For Mg2Zn5CdO8 (R3m), the biaxial strain in the (0001) plane is varied until the calculated volume per atom equals 12.789 Å³ within 0.020 Å³. All runs use SevenNet-0 in SevenNet 0.13.0. Calculations are available only at the following settings: -0.75, 0, +0.75 and +1.5 %.

At 0 %, the initial run gives 12.903 Å³. At this stage the result is too high. It is known that stretching a crystal usually gives it more volume. The search therefore moves to −0.75 %, where the value is 12.783 Å³. The result is close enough to the target, and the search stops after two runs.